At which biaxial strain in the (001) plane does the density of LaB6 (Pm-3m) come to 4.947 g/cm³, within 0.010 g/cm³? We run PBEsol calculations in the unnamed plane-wave code to find out. At present the workflow accepts just the settings -2.4, -1.6, -0.8 and 0 %.

Our first run uses -2.4 % and returns 5.029 g/cm³. The result so far is too high. Since stretching a crystal usually lowers its density, the search moves to -0.8 %, which gives 4.877 g/cm³. Drawing a straight line through the last two results, we expect the target at about -1.54 %. The closest setting we can use is -1.6 %, which gives 4.952 g/cm³. This lies within the tolerance, and the search closes after three runs.